Among 9 crystals of space group R3, the search looks for an effective hole mass of 1.08 mₑ, within 0.06 mₑ. Each candidate receives its own calculation with PBEsol in VASP.

For each candidate, the minimum direct gap is already known from earlier calculations:

<table>
<tr><th>candidate</th><th>minimum direct gap (eV)</th></tr>
<tr><td>Ag6BiPS6</td><td>1.45</td></tr>
<tr><td>CaTiSb2S6</td><td>0.75</td></tr>
<tr><td>GaInSn2O6</td><td>1.45</td></tr>
<tr><td>HfTiCd2O6</td><td>2.44</td></tr>
<tr><td>LiHf2BiO6</td><td>3.12</td></tr>
<tr><td>Mg3Al2S6</td><td>2.95</td></tr>
<tr><td>Cd3Se2S</td><td>0.64</td></tr>
<tr><td>Li7VO6</td><td>1.84</td></tr>
<tr><td>Cd2GeSnO6</td><td>0.83</td></tr>
</table>

Among crystals of space group R3, a larger minimum direct gap mostly goes with a larger effective hole mass, according to earlier results. The search uses this to choose candidates.

Ag6BiPS6 comes first and gives 0.71 mₑ.

Too low. A candidate with a larger minimum direct gap follows, namely Li7VO6 at 1.84 eV, and yields 1.07 mₑ.

The crystal therefore fits the target, which ends the search.